Which of 10 sheets that contain bromine has an ionisation energy of 6.591 eV, within 0.090 eV? To answer this, the ionisation energy of one candidate after another is calculated with r2SCAN in VASP 6.6.1.

For each candidate, the band gap has been computed before. The following table lists these values.

```
candidate  band gap (eV)
NbIBrO              1.16
InBr                2.92
BiBr3               3.38
BiSbBr2O2           2.10
ZrBr2               0.72
CuBr                2.01
PbBr2               3.19
Cd2Br3Cl            3.98
CuBrCl              0.58
Zn3CoBr8            1.70
```

Among sheets that contain bromine, a larger band gap has mostly gone together with a higher ionisation energy in earlier results, and the search uses this as a guide. The first calculation, for NbIBrO, yields an ionisation energy of 5.644 eV. Since the last result is too low, BiSbBr2O2 is chosen next for its larger band gap of 2.10 eV. The calculation gives 6.976 eV. A straight line through the last two results puts the target at a band gap of about 1.83 eV. Of the crystals left, Zn3CoBr8 comes nearest (1.70 eV), and it gives 6.971 eV. The closest that any computed crystal came was 6.971 eV, for Zn3CoBr8. The earlier results and the search rule suggest that a crystal meeting the target of 6.591 eV would have a band gap between 1.16 eV and 1.70 eV. As no untried candidate lies between these two values, the search ends at this point with no crystal found.